## Finding a wanted minimum direct gap among crystals that contain gallium

Among 13 crystals that contain gallium, one with a minimum direct gap of 0.35 eV is sought. The tolerance is 0.07 eV. Candidates are calculated one after the other with PBEsol in VASP. Earlier calculations supply the volume per atom. The table gives it for every candidate.

| candidate | volume per atom (Å³) |
|---|---|
| Ga5InN6 (C2/m) | 10.0 |
| ZnGa4As4S (R3m) | 22.1 |
| AlGa3Sb2As2 (Cm) | 25.7 |
| Al7GaP8 (Pm) | 20.4 |
| AlGa2Cu3O6 (C2/m) | 10.6 |
| Ga4As3P (Pc) | 22.0 |
| Sc2Ga3InN6 (P31m) | 13.0 |
| Al3Ga2Sb5 (Imm2) | 29.0 |
| AlGa6As3P4 (R3m) | 21.2 |
| ScNb2GaO8 (C222) | 12.7 |
| AlGaIn2N4 (R3m) | 13.2 |
| AlGa2SbAs2 (Imm2) | 24.7 |
| YAl2Ga5O12 (R3) | 10.0 |

Among crystals that contain gallium, a larger volume per atom mostly goes with a smaller minimum direct gap. Earlier results show this. The choice of candidate follows from it.

1. A first calculation for ZnGa4As4S gives 0.50 eV.
2. This lies above the target. The search moves to a larger volume per atom. The candidate is AlGa2SbAs2 (24.7 Å³), and it gives 0.39 eV.

This is the crystal sought. The search is complete.